Looking for the thickness of a film with (100) faces that gives AlGaO3 (C2/m) the wanted electron affinity

Goal for AlGaO3 (C2/m): find the thickness of a film with (100) faces at which its electron affinity reaches 4.155 eV, within 0.010 eV. We calculate this with revPBE in SIESTA. Structures come from an earlier relaxation with PBE. The available settings are limited to 5.2, 10.4, 15.7 and 20.9 Å, and the answer must be sought among these.

The first run, at 10.4 Å, gives 4.224 eV.

Too high so far. To see which direction helps, a second run at 15.7 Å: 4.156 eV. That is within the tolerance, so the search stops here after two runs.